Which of 11 crystals that contain tellurium has an effective hole mass of 0.381 mₑ, within 0.050 mₑ? To answer this, the effective hole mass is computed with LDA, using SIESTA, for one candidate at a time. Before these calculations, the structures had been relaxed with r2SCAN+rVV10. From earlier calculations, the band gap is known for every candidate. The values are shown below.

```
candidate,structure,band gap (eV)
WMo3Te8,Imm2,0.763
W4Te7Se,Pm,0.778
WMoTe4,Cm,0.867
Mo4Te7Se,Cm,0.675
GeBiSbTe4,C2/m,0.431
GeBi3SbTe7,P3m1,0.475
Sn8TeS7,Cm,0.655
WMoTe4,P-6m2,0.780
SnBiSbTe4,R-3m,0.380
Sn8TeSe7,Cm,0.584
W3Te4Se2,P3m1,0.338
```

Earlier results for crystals that contain tellurium indicate that the band gap and the effective hole mass mostly rise together. Candidates with a larger band gap are therefore expected to have a larger effective hole mass.

The first calculation is made for GeBi3SbTe7 and yields 0.128 mₑ.

This is too low, so the next candidate should have a larger band gap: Sn8TeSe7, with 0.584 eV. It gives 0.394 mₑ.

This is close enough to the target of 0.381 mₑ, and the search among the crystals ends here.